**Finding a crystal with a given maximum atomic spin moment among films with (11-20) faces**

The aim is to find which of 9 films with (11-20) faces has a maximum atomic spin moment of 1.044 μB, within 0.100 μB. The maximum atomic spin moment is calculated with PBEsol in VASP, one candidate at a time.

The mean nearest-neighbour distance of each candidate is already known from earlier calculations and is listed in the table below.

| candidate | crystal structure | film | mean nearest-neighbour distance (Å) |
|---|---|---|---|
| Gd2SeO2(11-20) | P-3m1 | 3.9 Å | 2.28 |
| FeNi(11-20) | WC type | 4.9 Å | 2.39 |
| Co3Ge2(11-20) | P-6m2 | 5.8 Å | 2.35 |
| CrB2(11-20) | P6/mmm | 5.9 Å | 1.86 |
| MnCdTe2(11-20) | P3m1 | 9.0 Å | 2.69 |
| AlCo(11-20) | WC type | 4.1 Å | 2.36 |
| MnPdTe2(11-20) | P-3m1 | 8.3 Å | 2.66 |
| CrAgTe2(11-20) | P-3m1 | 8.3 Å | 2.67 |
| CoNiPd(11-20) | P3m1 | 5.2 Å | 2.38 |

Earlier results for films with (11-20) faces show that those with a larger mean nearest-neighbour distance mostly have a larger maximum atomic spin moment. This trend guides the choice of the next candidate.

The search starts with MnPdTe2(11-20). Its calculated maximum atomic spin moment is 3.539 μB.

The value is above the target. The next candidate therefore has a smaller mean nearest-neighbour distance: Co3Ge2(11-20), at 2.35 Å, gives 1.052 μB.

Its result matches the target of 1.044 μB within the tolerance, so the search stops after two runs with this crystal.